## Searching films with (100) faces for a target ionisation energy

The task is to find, among 10 films with (100) faces, one with an ionisation energy of 6.586 eV (within 0.100 eV). Candidates are calculated one by one using PBEsol in VASP. Here is the band gap of each candidate, from earlier calculations.

| candidate | crystal structure | film | band gap (eV) |
|---|---|---|---|
| Al2InAs3(100) | I-4m2 | 8.2 Å | 0.966 |
| Te8Se(100) | C2 | 14.8 Å | 0.506 |
| BSbO4(100) | I-4 | 7.2 Å | 2.586 |
| GaIn2P3(100) | I-4m2 | 10.1 Å | 0.865 |
| HfWO4(100) | P4/nmm | 3.5 Å | 0.191 |
| LaAgSO(100) | P4/nmm | 4.0 Å | 1.408 |
| Mg3H2Cl4(100) | I4/mmm | 3.6 Å | 4.270 |
| AlB2PN2(100) | Imm2 | 5.1 Å | 0.656 |
| YScInN3(100) | C2/m | 9.8 Å | 0.823 |
| ZrHfO4(100) | I-4m2 | 8.0 Å | 3.924 |

The choice is guided by earlier results for films with (100) faces. There, crystals with a larger band gap mostly had a higher ionisation energy.

The search opens with Mg3H2Cl4(100), whose ionisation energy is 7.369 eV. That is above the target. A crystal with a smaller band gap should help, so ZrHfO4(100) (3.924 eV) is next, giving 6.785 eV. The last result sits above the target. Next comes BSbO4(100), with its smaller band gap of 2.586 eV, and it gives 6.530 eV. Found it after three runs. The search ends.